Target basal-plane lattice thermal conductivity at 300 K among crystals of space group I-4m2

This section searches 10 crystals of space group I-4m2 for a basal-plane lattice thermal conductivity at 300 K of 18 W/(m K) ± 2 W/(m K). Calculations use PET-OMat-S in UPET, one candidate at a time.

Table: transverse speed of sound per candidate, from earlier calculations.

| candidate | transverse speed of sound (km/s) |
|---|---|
| AlIn2N3 | 3.434 |
| MgZn2SeS2 | 2.652 |
| Ga2InP3 | 3.087 |
| AlGa2Sb3 | 2.470 |
| In3AsP2 | 2.449 |
| Zn2HgTe3 | 1.722 |
| TiSiO4 | 4.865 |
| AlGa2SbP2 | 3.021 |
| GaIn2Sb3 | 1.903 |
| GaB2SbAs2 | 3.378 |

For crystals of space group I-4m2, earlier results indicate that the basal-plane lattice thermal conductivity at 300 K is mostly higher where the transverse speed of sound is higher. Candidates are selected accordingly.

First calculated: MgZn2SeS2, with a basal-plane lattice thermal conductivity at 300 K of 12 W/(m K). Since the value is below the target, AlGa2SbP2 is chosen for its higher transverse speed of sound (3.021 km/s). Result: 19 W/(m K). This crystal is the one that was looked for.